Screening crystals that contain tellurium for a target density of states near the Fermi level

Among 10 crystals that contain tellurium, a crystal with a density of states near the Fermi level of 0.66 states/eV per atom, within 0.01 states/eV per atom, was sought. Candidates were calculated one after another with rVV10 in VASP 6.6.1.

For each candidate, the volume per atom from earlier calculations is collected in the table below.

| candidate | structure | volume per atom (Å³) |
|---|---|---|
| NbSnTeSe3 | P3m1 | 25.93 |
| GaInTe2Se | R3m | 28.48 |
| FeTe | P4/nmm | 22.42 |
| Ga2GeTe4 | R3m | 28.68 |
| HfTe2 | CdI2 type | 31.56 |
| HfTiTe6 | Pm | 29.57 |
| Hf2TeS3 | P3m1 | 24.43 |
| PdTe2 | CdI2 type | 26.30 |
| Re2TeS3 | P3m1 | 20.28 |
| SnTeSe | P-3m1 | 31.01 |

In selecting candidates, I relied on the trend found earlier for crystals that contain tellurium: those with a larger volume per atom mostly showed a lower density of states near the Fermi level.

For the first candidate, Re2TeS3, the calculation gave a density of states near the Fermi level of 0.78 states/eV per atom.

As the result lay above the target, FeTe was taken next for its larger volume per atom of 22.42 Å³, and it gave 0.67 states/eV per atom.

This crystal met the target within the tolerance, which concluded the search after two runs.